# Screening crystals of space group C2/m that contain oxygen for a target band gap

Which of 11 crystals of space group C2/m that contain oxygen has a band gap of 2.28 eV, within 0.20 eV? We calculate the band gap with MS2 in VASP, one candidate at a time. The atomic positions and cell shapes had already been relaxed with PBE, not with the method used for these calculations. Each candidate is listed with its mean atomic mass, which is known beforehand.

\begin{tabular}{lr}
\hline
candidate & mean atomic mass (u) \\
\hline
Na2IrO3 & 48 \\
TiGe3O8 & 33 \\
ZrO2 & 41 \\
HfNbW2O8 & 64 \\
HfNbIr2O8 & 65 \\
TiSi3O8 & 22 \\
Al2O3 & 20 \\
Ti2TaNbO8 & 41 \\
TaNbV2O8 & 42 \\
Hf3TiO8 & 59 \\
TaNbAl2O8 & 38 \\
\hline
\end{tabular}

The choice is guided by earlier results for crystals of space group C2/m that contain oxygen, in which a higher mean atomic mass mostly goes with a smaller band gap.

TaNbAl2O8 is the first candidate. Its result is 1.77 eV. The result lies below the target, so we pick TiGe3O8, whose mean atomic mass of 33 u is lower. Its result is 2.10 eV. With this result inside the tolerance, the search stops here, after two runs.